## Finding the biaxial strain in the (0001) plane that gives NbGeC2 (P3m1) the wanted strain normal to the plane

We want the biaxial strain in the (0001) plane at which NbGeC2 (P3m1) has a strain normal to the plane of −0.6 %, within 0.1 %. The calculations for this are done with r2SCAN in VASP. The available settings are -2, -1, +1 and +2 %, and runs can only be done at these values.

For a start, we try +2 %, which gives −1.1 %.

Our result is too low, so we need to move the setting. We know that a crystal that is stretched in a plane usually gets thinner across it. That points us to +1 %, which gives −0.6 %. Good, that lies within the tolerance of the target value. The search ends here.